Runs with PET-OMAD-S in UPET 0.3.1 search for the pressure that brings the lattice parameter c of Si7C5 (P3m1) to 16.5754 Å, within 0.0050 Å. At 0, 1.5, 3, 4.5 and 6 GPa a run is possible, and at no other setting.

Starting at 0 GPa yields 16.6621 Å.
The value so far is too high. Since pressure usually shortens the lattice parameters, the next setting is 3 GPa. It gives 16.6017 Å.
A straight line through the last two runs reaches the target near 4.3 GPa. The nearest available setting is 4.5 GPa, which gives 16.5774 Å.
Here the search ends, since the result is within the tolerance.

The table gives every run, in order of execution.

| pressure (GPa) | c (Å) |
|---|---|
| 0 | 16.6621 |
| 3 | 16.6017 |
| 4.5 | 16.5774 |